This search determines the biaxial strain in the (0001) plane that brings the density of Ge3N4 (P6_3/m) to 5.119 g/cm³ (tolerance 0.010 g/cm³). Each run is a PBEsol calculation in GPAW. Runs are available only at -1.5, -0.75, 0, +0.75 and +1.5 %.

Run 1 at 0 %: 5.176 g/cm³.

Because stretching a crystal usually lowers its density, a value that is too high calls for a move toward +0.75 %. That run gives 5.117 g/cm³. This is within the tolerance, and the search ends.